# Searching crystals of four elements for a target effective hole mass

Target: an effective hole mass of 1.907 mₑ, tolerance 0.070 mₑ, among 11 crystals of four elements. The calculations use PBE in GPAW and treat one candidate at a time. Earlier calculations supply the band gaps listed here for all candidates.

| candidate | band gap (eV) |
|---|---|
| Y2TaNbO8 (P1) | 2.89 |
| In2Ag4BrCl5 (P3m1) | 1.46 |
| VAlCd4O8 (P2/m) | 0.43 |
| Ba2TaBiSe6 (Fm-3m) | 0.51 |
| Cs2Pb2I3Cl3 (Pmm2) | 1.86 |
| CuAuHgI4 (P222) | 0.47 |
| HfSi4GeN8 (F-43m) | 2.74 |
| ZrTi2GeO8 (Imm2) | 1.49 |
| Zn2Cd2SeS3 (Fmm2) | 1.12 |
| ZrHfGe2O8 (I-4m2) | 3.98 |
| ZrSi2SnO8 (Immm) | 2.31 |

Among crystals of four elements, earlier results show that a larger band gap mostly goes with a larger effective hole mass. This guides the choice. For VAlCd4O8, the first candidate, the calculation gives 0.716 mₑ. The value is too low. Next comes ZrSi2SnO8, with a larger band gap of 2.31 eV, and it gives 1.625 mₑ. From a straight line through the last two points, the target falls at a band gap of about 2.89 eV. We take Y2TaNbO8 (2.89 eV), the nearest one left, and get 1.906 mₑ. That is within the tolerance, so this crystal is the one sought. The search stops here.